This example asks at which thickness of a hydrogen-capped film with (0001) faces the minimum direct gap of Si (P6_3/mmc) equals 1.13 eV, to within 0.01 eV. We answer it by calculations in GPAW 26.7.0 with PBE. Calculations are available only at the following settings: 9.5, 12.7, 15.9 and 19.1 Å.

The search begins at 15.9 Å, where the result is 1.18 eV. This is too high, and a single run does not show which way to go. So a second run is made at 19.1 Å. It gives 1.13 eV. This is within the tolerance of the target, so the search ends here.